## Search over biaxial strain in the (001) plane for a target density of ZrTiSi4 (Amm2)

Goal: a density of 4.43 g/cm³ (tolerance 0.01 g/cm³) for ZrTiSi4 (Amm2), by adjusting the biaxial strain in the (001) plane. Method: PBEsol in VASP 6.6.1. The available settings are limited to 0, +1, +2 and +3 %, and I have no runs at any other value.

I started at 0 % and obtained 4.60 g/cm³. The value so far is too high. Since stretching a crystal usually lowers its density, I moved to +1 %, which gave 4.54 g/cm³. The linear estimate from the two latest runs is +2.8 %. Taking the nearest setting, +3 %, I obtained 4.43 g/cm³. The result lies within the tolerance of the target, so no further runs are needed.